The question here concerns HfTi2CN2 (I4mm): for what biaxial strain in the (001) plane is its strain normal to the plane equal to 1.02 %, within 0.10 %? I address it with PET-MAD-S 1.6, as implemented in UPET. The available data are limited to the settings -2.4, -1.2, +1.2 and +2.4 %.

A first calculation at +2.4 % yields -0.89 %. The value so far is too low. Since a crystal that is stretched in a plane usually gets thinner across it, I move to -1.2 %, which gives 0.49 %. From the last two runs, a linear estimate puts the target at roughly -2.6 %. At -2.4 %, the nearest available setting, the result is 1.02 %. This lies within the tolerance of the target, so I end the search here, after three runs.